This section locates, by PBE calculations in GPAW, the biaxial strain in the (100) plane for which the band gap of TiWO5 (Pmn2_1) equals 1.212 eV within 0.020 eV. Calculations are available only at -1.5, -0.75, 0, +0.75 and +1.5 %.

The first run, at 0 %, gives 0.987 eV. With the value too low and only one point available, the direction is unclear. A second run at −0.75 % gives 0.862 eV. From the last two runs, a linear estimate puts the target at about +1.35 %. The closest available setting is +1.5 %, which gives 1.206 eV. The target of 1.212 eV is thus met within the tolerance, and the search stops here.